At which biaxial strain in the (0001) plane does the density of Nb2Cr2SiC3 (P3m1) reach 6.45 g/cm³, within 0.01 g/cm³? This is determined here through PET-OMat-S calculations in UPET. The admissible settings are limited to -1, -0.5, 0, +0.5 and +1 %.

The first run, at 0 %, gives 6.52 g/cm³. At this stage the result is too high. It is known that stretching a crystal usually lowers its density. The search therefore moves to +1 %, where the value is 6.45 g/cm³. This lies within the tolerance, and the search ends here.